The target was a longitudinal speed of sound of 6.806 km/s, within 0.200 km/s, among 15 crystals of three elements. Calculations used SevenNet-l3i5 in SevenNet 0.13.0, one candidate at a time. The mean nearest-neighbour distance of each candidate was known from earlier calculations and is listed below.

| candidate | structure | mean nearest-neighbour distance (Å) |
|---|---|---|
| NbGaO4 | P2_1/c | 2.03 |
| ZrHfO4 | C2/m | 2.08 |
| Si2GeC | P-4m2 | 2.07 |
| SiCO4 | F-43m | 1.41 |
| Nb2VB6 | R-3m | 1.97 |
| Zn3CdO4 | P-43m | 2.04 |
| Fe7Pd6Pt | P4/mmm | 2.66 |
| MgZn5O6 | P31m | 2.00 |
| Si16Ge3C | P1 | 2.26 |
| HfVO4 | P-42_1m | 1.96 |
| Cr2MoN3 | P-62c | 2.08 |
| Fe3Ni8Au | Pmmm | 2.48 |
| Al3Ni2Rh | P-3m1 | 2.53 |
| NaCuO2 | C2/m | 1.99 |
| HfTiMo2 | P2/m | 2.74 |

Earlier data on crystals of three elements linked a larger mean nearest-neighbour distance with a lower longitudinal speed of sound in most cases. This relation, limited to crystals of three elements, directed the search.

1. Candidate 1, NaCuO2, gave a longitudinal speed of sound of 4.987 km/s.
2. Since the value fell short of the target, SiCO4 was chosen for its smaller mean nearest-neighbour distance of 1.41 Å. Its result was 11.761 km/s.
3. A straight line through the two latest results set the target near a mean nearest-neighbour distance of 1.83 Å, so HfVO4, at 1.96 Å, was calculated next. It gave 6.723 km/s.

With this result inside the tolerance, the crystal was identified and no further candidates were examined. The search used three runs.